Which of 12 crystals of three elements has a maximum zone-centre phonon frequency without LO shift of 260.71 cm⁻¹, within 20.00 cm⁻¹? The maximum zone-centre phonon frequency without LO shift is calculated with r2SCAN+D4 in VASP 6.6.1, one candidate at a time. The table below lists the mean nearest-neighbour distance for each candidate, taken from earlier calculations.

```
candidate         structure  mean nearest-neighbour distance (Å)
Ga2AsP                 P3m1                               2.3787
Cd4Se3S               P-43m                               2.5907
CsKS           half-Heusler                               3.3884
GaAlAs2               P-4m2                               2.4458
AlInP2                 P3m1                               2.4071
LaAlO3     cubic perovskite                               2.0438
K2IBr                P4/mmm                               3.5376
GaInAs2               P-4m2                               2.5084
MgHgO2                 P3m1                               2.0186
GaInSb2               P-4m2                               2.7071
AgHF2                  R-3m                               1.4640
Hg4Se3S               P-43m                               2.6108
```

Since earlier results for crystals of three elements show the maximum zone-centre phonon frequency without LO shift mostly falling as the mean nearest-neighbour distance rises, we choose candidates with this in mind. A calculation for Hg4Se3S comes first and yields 235.89 cm⁻¹. The result is below the target. The next candidate should have a smaller mean nearest-neighbour distance, so we take Cd4Se3S (2.5907 Å) and obtain 258.62 cm⁻¹. We have found the crystal we were looking for, which ends the search.